# Which of the films that contain arsenic reaches a wanted surface energy

Which of 13 films that contain arsenic has a surface energy of 0.530 J/m², within 0.020 J/m²? I calculate the surface energy with PBE in VASP 6.6.1, one candidate at a time. From earlier calculations, I already have the mean nearest-neighbour distance for every candidate:

| candidate | crystal structure | film | mean nearest-neighbour distance (Å) |
|---|---|---|---|
| In5Sb2As2P(11-20) | R3m | 6.7 Å | 2.699 |
| Al2In3As2P3(11-20) | R3m | 6.2 Å | 2.481 |
| In2AsN(11-20) | P3m1 | 5.9 Å | 2.269 |
| Al3SbAsP(010) | Imm2 | 8.2 Å | 2.454 |
| GaIn2As3(11-20) | P3m1 | 4.3 Å | 2.534 |
| Ga3AsP2(010) | Imm2 | 17.8 Å | 2.390 |
| AlGa4SbAs4(100) | Imm2 | 8.3 Å | 2.493 |
| SbAsTe2S(010) | C2/m | 8.1 Å | 2.510 |
| Cs2ZrAsP(010) | Immm | 10.7 Å | 2.946 |
| AlGaBiAs(11-20) | R3m | 8.6 Å | 2.557 |
| EuCd2As2(0001) | P-3m1 | 7.3 Å | 2.773 |
| Al3As2P(010) | Imm2 | 18.0 Å | 2.412 |
| Al3In2Sb4As(11-20) | R3m | 8.9 Å | 2.668 |

My choice was guided by earlier results for films that contain arsenic. In these, a larger mean nearest-neighbour distance mostly comes with a lower surface energy.

1. For Al3SbAsP(010), the first candidate, I get 0.638 J/m².
2. Since the value is above the target, I choose AlGaBiAs(11-20), whose mean nearest-neighbour distance is larger at 2.557 Å. Its result is 0.344 J/m².
3. A linear estimate gives a mean nearest-neighbour distance of about 2.492 Å. The nearest remaining candidate is AlGa4SbAs4(100) with 2.493 Å, and its result is 0.544 J/m².

The search ends with AlGa4SbAs4(100), which gives 0.544 J/m², after three runs.